To determine the share of Nb replaced by Ta at which Nb3W3C5 (Cm) attains a density of 14.10 g/cm³, within 0.20 g/cm³, a series of PBEsol calculations was carried out in VASP. Only the settings 0, 33.3, 66.7 and 100 % can be examined, as the runs are restricted to these values.

At 33.3 %, the initial run yields 12.89 g/cm³. The value is too low, but the direction of the required change is not yet known. A calculation at 100 % gives 15.37 g/cm³. The straight line connecting the two latest results crosses the target at about 66 %, and the nearest available choice, 66.7 %, gives 14.11 g/cm³. At 66.7 %, with 14.11 g/cm³, the target of 14.10 g/cm³ is met after three runs in total.

The runs described above are listed in the following table in the order in which they were carried out.

```
share replaced (%)  density (g/cm³)
33.3                          12.89
100                           15.37
66.7                          14.11
```